Distance to the site's neighbours of SiGe2SnO8 (C2/m) as a function of share of O replaced by Cl

The aim is to find the share of O replaced by Cl for which SiGe2SnO8 (C2/m) has a distance to the site's neighbours of 2.4258 Å, to within 0.0200 Å. Calculations with PBEsol, carried out in VASP, serve this purpose. Only the settings 0, 4.17, 6.25 and 12.5 % are accessible to calculation.

The starting point is 12.5 %, which gives 2.4756 Å. At the limit of the range the value obtained was higher than required. The search therefore moves inward to 4.17 %, for which the calculation gives 2.3098 Å. Since the runs at 4.17 % and 12.5 % enclose the target, a setting between them, 6.25 %, is chosen next. It yields 2.3726 Å. No available setting reproduces the target of 2.4258 Å within the tolerance. It lies between the results for the neighbouring settings 6.25 % and 12.5 %, of which 12.5 % comes closer, giving 2.4756 Å. A straight line through the two results reaches the target at approximately 9.5 %.